This entry documents a search among 9 crystals that contain tellurium for a shear modulus of 13.69 GPa (tolerance 1.00 GPa), evaluating candidates individually with PET-OMat-S in UPET.

The table below lists, for each candidate, the volume per atom obtained in earlier calculations.

```
candidate   structure  volume per atom (Å³)
Ir3TeSe5           Cm                  20.9
CuHgTeS           R3m                  25.5
Hf5TiTe6        P-62m                  23.3
Sn3TeSe2        P-3m1                  29.4
Mg2ZnHgTe4         Cm                  33.8
NiSnTe2          R-3m                  24.3
ZnCd4TeS4       I-4m2                  26.7
Cd8Te3Se4S        R3m                  31.7
Sn4TeS3         Pm-3m                  27.2
```

In earlier results for crystals that contain tellurium, the shear modulus was mostly lower when the volume per atom was larger. This tendency is used to select among the candidates.

1. For Ir3TeSe5, the first crystal calculated, the shear modulus is 44.92 GPa.
2. As the result exceeds the target, the next candidate should have a larger volume per atom. Sn3TeSe2, with 29.4 Å³, yields 23.03 GPa.
3. On a straight line through the last two points, the target corresponds to a volume per atom of approximately 33.0 Å³. The nearest remaining crystal, Mg2ZnHgTe4 (33.8 Å³), gives 14.00 GPa.

The result is close enough to 13.69 GPa, so this is the crystal that was looked for. The search took three runs.